At which thickness of a film with (10-10) faces does the electron affinity of InP (wurtzite) come to 4.20 eV, within 0.03 eV? We settle this by calculations with PBE in VASP. Calculations are available only at the following settings: 3.6, 7.3, 10.9 and 14.6 Å.

Starting at 7.3 Å, the result is 4.05 eV. Since the result is too low and one point says nothing about the trend, we add a run at 3.6 Å. It gives 3.62 eV. That moved away from the target. The next run is therefore on the other side, at 10.9 Å, and gives 4.20 eV. That is close enough to the target of 4.20 eV, and the search stops.